To find the biaxial strain in the (001) plane that gives Mg2Zn3O5 (Imm2) a density of 4.69 g/cm³ (within 0.01 g/cm³), we ran a series of PBEsol calculations in VASP. Keep in mind that the calculations are available at -4.5, -3, -1.5 and 0 % and at no other settings.

Run 1 is at 0 % and yields 4.55 g/cm³.

The current value is too low, and stretching a crystal usually lowers its density. This points to -3 % as the next setting. The run gives 4.63 g/cm³.

Fitting a straight line to the last two runs gives about -5.3 %. The nearest available setting, -4.5 %, yields 4.69 g/cm³.

This is acceptably close to the target of 4.69 g/cm³, so the search is complete.